Goal: find the biaxial strain in the (010) plane that brings the band gap of WPb3BrClO5 (Cmcm) to 2.57 eV within 0.01 eV, using r2SCAN calculations in VASP. Runs are available only at -3, -2, -1 and 0 %.

At 0 % the result is 2.79 eV. The first run was at the end of the setting range, and its value was too high. With only one direction left, I moved to -1 %, which gave 2.73 eV. From the last two runs, a linear estimate points to about -3.7 %, so I chose -3 % as the nearest available setting. It gives 2.57 eV. This is close enough to the target of 2.57 eV, and the search ends after three runs.

The table below lists every run described above, in the order I made them.

| strain (%) | band gap (eV) |
|---|---|
| 0 | 2.79 |
| -1 | 2.73 |
| -3 | 2.57 |